Determination of the biaxial strain in the (001) plane at which LiSiBO4 (I-4) attains a target minimum direct gap

For LiSiBO4 (I-4), the biaxial strain in the (001) plane giving a minimum direct gap of 6.875 eV, with a tolerance of 0.009 eV, was searched for. The calculations were carried out at the PBEsol+D3(BJ) level using GPAW 26.7.0. All structures had been relaxed previously, using PBEsol. Only the settings -0.8, 0, +0.8 and +1.6 % can be used for the runs.

Initially, 0 % was used, and 7.008 eV was obtained. With the value above the target and only one run available, a second point was required. At +1.6 %, 6.878 eV was obtained. The search was concluded at +1.6 %, where 6.878 eV meets the target of 6.875 eV. Altogether, two runs were needed.